Aim: find the pressure at which ZrO2 (fluorite) has a band gap of 3.374 eV, within 0.005 eV. The runs use PBEsol in VASP. For reference, the available settings are 0, 3, 6, 9 and 12 GPa, and no others.

We begin at 0 GPa, which gives 3.317 eV. Value too low on the first run, at the limit of the range. With only one side left to try, 6 GPa is the obvious next step. It returns 3.374 eV. That is within the tolerance of the target, so the search stops here after two runs.